# Screening sheets that contain sulfur for a specified ionisation energy

For 9 sheets that contain sulfur, the aim was to find one with an ionisation energy of 5.46 eV, within 0.07 eV. The ionisation energy was obtained one candidate at a time, with HSE06@PBE in GPAW 26.7.0. All structures used here had first been relaxed with PBE+D3(BJ).

The band gap of each candidate is known from earlier calculations and is listed below.

| candidate | form | band gap (eV) |
|---|---|---|
| ZrSn2S6 | 2 layers | 1.813 |
| LaBiS2O | single layer | 1.280 |
| SiS2 | single layer | 4.389 |
| GeS2 | 4 layers | 2.215 |
| Bi2Te2S | 3 layers | 0.694 |
| SI2O6 | 2 layers | 3.156 |
| ZrSeS | turned 180°, S over S | 1.437 |
| ZnPS3 | 2 layers | 3.270 |
| Bi4Te4SeS | single layer | 1.439 |

In the search, use was made of earlier results for sheets that contain sulfur, which show that a higher ionisation energy is mostly found together with a larger band gap.

The first calculation was done for ZrSeS and gave an ionisation energy of 6.22 eV.

The result exceeded the target, and Bi2Te2S, whose band gap was 0.694 eV, was chosen for its smaller band gap. It gave 5.15 eV.

A linear estimate from the last two results places the target at a band gap of about 0.909 eV. The nearest remaining candidate is LaBiS2O, at 1.280 eV, which gave 5.41 eV.

The target of 5.46 eV is met within the tolerance, so this crystal is the one that was sought.